## Finding the pressure that gives Cd4SiSnO8 (P2/m) a target minimum direct gap

At which pressure does the minimum direct gap of Cd4SiSnO8 (P2/m) come to 1.52 eV, within 0.01 eV? To answer this, r2SCAN calculations are run in GPAW 26.7.0 at several settings. Runs are available only at the following settings: 0, 1.5, 3, 4.5 and 6 GPa.

Starting at 0 GPa, the calculation returns 1.33 eV. Because the first run was made at an extreme setting and came out too low, every remaining choice lies on one side of it. The workflow therefore moves to 1.5 GPa, and this run returns 1.39 eV. The last two results define a straight line that reaches the target at about 4.8 GPa. Since the closest setting available is 4.5 GPa, the next run uses it and gives 1.47 eV. A straight line through the last two runs reaches the target at about 6.4 GPa. The nearest available setting is 6 GPa, which gives 1.51 eV. This value matches 1.52 eV within the tolerance, which ends the search.